## Picking a crystal from crystals of space group P2_1/m by its minimum direct gap

The question is which of 11 crystals of space group P2_1/m has a minimum direct gap of 1.58 eV, within 0.10 eV. I calculated candidates one at a time using r2SCAN+D3(BJ) in GPAW 26.7.0.

This table gives the mean atomic mass of each candidate, known before the search.

| candidate | mean atomic mass (u) |
|---|---|
| MgSnO2 | 43.8 |
| SnSeS | 76.6 |
| SbPO4 | 36.1 |
| H6C6Br3N | 20.7 |
| SnH9C3I | 20.8 |
| AgCNO | 37.5 |
| Sn2SeS3 | 68.8 |
| SnH9C3Br | 17.4 |
| ZrS3 | 46.9 |
| W2SeS3 | 90.5 |
| SnH9C3Cl | 14.2 |

Among crystals of space group P2_1/m, a higher mean atomic mass has mostly gone with a smaller minimum direct gap in earlier results, so I let that guide which candidate to try.

I started with SnH9C3I, which gives 4.44 eV. Since the result is above the target, I picked Sn2SeS3, with a higher mean atomic mass of 68.8 u. Its result is 1.28 eV. To bring the value up I chose ZrS3, with a lower mean atomic mass (46.9 u). It gives 1.57 eV. This crystal fits the target within the tolerance, and I stopped the search after three runs.